Calculations with PBEsol, run in VASP 6.6.1, are used here to find the biaxial strain in the (001) plane that brings the density of CoB (Pnma) to 7.701 g/cm³ within 0.010 g/cm³. Here the choice is restricted: a run can be set up at -2.25, -1.5, -0.75 and 0 %, but nowhere else.

The first run, at -0.75 %, gives 7.769 g/cm³. It is well established that stretching a crystal usually lowers its density. Given that the current value is too high, 0 % is the natural next choice, and it yields 7.702 g/cm³. Close enough: the search is complete.